At which biaxial strain in the (100) plane does the density of ZrHfSe4 (C2/m) reach 6.54 g/cm³, within 0.01 g/cm³? This question is answered by calculations with PBE+D3(BJ) in the unnamed code. The setup permits calculations at 0, +0.5, +1 and +1.5 %, and no other values can be chosen.

The first run, at +1 %, gives 6.56 g/cm³.

Because the current value is too high and stretching a crystal usually lowers its density, the setting is moved accordingly. The run at +1.5 % gives 6.51 g/cm³.

No available setting meets the tolerance. The target of 6.54 g/cm³ falls between the results for the neighbouring settings +1 % and +1.5 %, and the closest result is that of +1 %, namely 6.56 g/cm³. Linear interpolation between the two places the target at about +1.20 %.